### Data on crystals of space group Fddd: selection by shear modulus

Among 13 crystals of space group Fddd, a crystal with a shear modulus of 65.66 GPa, within 4.00 GPa, is sought. Calculations with MACE-MPA-0 in MACE are carried out for one candidate after another. Listed below, for each candidate, is the volume per atom as obtained in earlier calculations.

```
candidate  volume per atom (Å³)
Ga2Ru                    14.423
LiAuTe                   26.805
Al2Ru                    13.831
In2Ru                    18.646
SrMn2O4                  13.399
K2Pd3Te4                 30.567
InHO                     12.464
YHO                      14.177
HfSi2                    16.130
LaHO                     17.197
ScHO                     11.166
NbGe2                    16.398
Rb2Pd3Te4                31.964
```

The choice was guided by earlier results for crystals of space group Fddd, in which the shear modulus is mostly lower where the volume per atom is larger.

The calculation for the first candidate, YHO, yields 49.38 GPa. The last value lies below the target. Moving to a smaller volume per atom, InHO (12.464 Å³) is calculated, and 48.05 GPa is obtained. For InHO, the value moves away from the target, which shows that the volume per atom is not the only factor. The search is continued nonetheless. A crystal with a smaller volume per atom is required, as the last value is too low. ScHO, whose volume per atom is 11.166 Å³, yields 64.06 GPa. The target 65.66 GPa is thereby met, so this crystal was taken as the one looked for.